**Screening of sheets that contain zirconium for a chosen band gap**

Target: a band gap of 0.49 eV, within 0.04 eV. Candidates: 12 sheets that contain zirconium. Each is calculated in turn with PBE+D3(BJ) in GPAW 26.7.0.

Input data: the mean nearest-neighbour distance of each candidate, from earlier calculations.

| candidate | form | mean nearest-neighbour distance (Å) |
|---|---|---|
| CeZrS2O2 | single layer | 2.3632 |
| ZrHf2Te3Se3 | 2 layers | 2.7344 |
| ZrHf2TaSe8 | single layer | 2.6398 |
| Zr2HfTiS8 | single layer | 2.4256 |
| ZrHf3Se7S | 2 layers | 2.6391 |
| ZrHfSnSe6 | 2 layers | 2.6601 |
| ZrSeS | parallel, S over Se | 2.5980 |
| ZrBrN | turned 180°, Br over N | 2.3861 |
| Zr2Sn2Se3S5 | 2 layers | 2.5604 |
| ZrHfAs2Br2 | 2 layers | 2.6756 |
| ZrHf2Se6 | 3 layers | 2.6727 |
| ZrVAs2Cl2 | 2 layers | 2.4993 |

For sheets that contain zirconium, earlier results link the mean nearest-neighbour distance to the band gap. A larger mean nearest-neighbour distance mostly means a smaller band gap. Candidates are chosen accordingly.

ZrHf3Se7S is calculated first. It gives 0.40 eV.

Since the value is too low, ZrSeS follows. Its mean nearest-neighbour distance of 2.5980 Å is smaller. The calculation gives 0.47 eV.

This crystal matches the target of 0.49 eV. The search is complete after two runs.